# A crystal with a given formation energy among crystals of four elements

Goal: a formation energy of −0.534 eV/atom, within 0.080 eV/atom, among 12 crystals of four elements. Candidates are calculated singly with r2SCAN in VASP.

From earlier calculations, the candidates have the following volumes per atom:

| candidate | volume per atom (Å³) |
|---|---|
| Y3In2BN6 (P4mm) | 13.3 |
| Sc3AlIn2N6 (C2/m) | 11.4 |
| Zr2Ta4WC7 (Cm) | 11.5 |
| Al2InSbAs2 (Imm2) | 26.7 |
| HfSnPb2O6 (P4/mmm) | 13.8 |
| La2AlRuO6 (P4/mmm) | 11.6 |
| Ga2InSbP2 (Imm2) | 24.5 |
| Al2Ga3As2P3 (Imm2) | 21.3 |
| GeBi2Te2Se2 (Imm2) | 31.8 |
| AlB3PN3 (Cm) | 9.9 |
| ZrHfNi8As4 (Cmmm) | 13.1 |
| Nb2SbAsO10 (Pm) | 13.0 |

The choice of candidate rests on a trend from earlier results for crystals of four elements. Those with a larger volume per atom mostly show a higher formation energy.

1. Starting with Nb2SbAsO10, the formation energy comes out as −2.024 eV/atom.
2. Below the target: the next choice is Ga2InSbP2, with a larger volume per atom of 24.5 Å³, giving −0.321 eV/atom.
3. Joining the last two results by a straight line gives a volume per atom of about 23.1 Å³. Among those left, Al2Ga3As2P3, at 21.3 Å³, is nearest. Its result is −0.564 eV/atom.

This crystal is the one sought, and the search ends.